For In3Bi2Sb (Pmm2), the density is to reach 8.42 g/cm³, within 0.01 g/cm³. The biaxial strain in the (001) plane needed for this is found with PBEsol calculations in VASP 6.6.1. Values can be obtained at -2, -1, 0, +1 and +2 %, but not in between.

A first run is made at 0 %. The result is 8.52 g/cm³. The result so far is too high. Since stretching a crystal usually lowers its density, the next setting is +2 %. It gives 8.43 g/cm³. That is within the tolerance, so no further run is needed.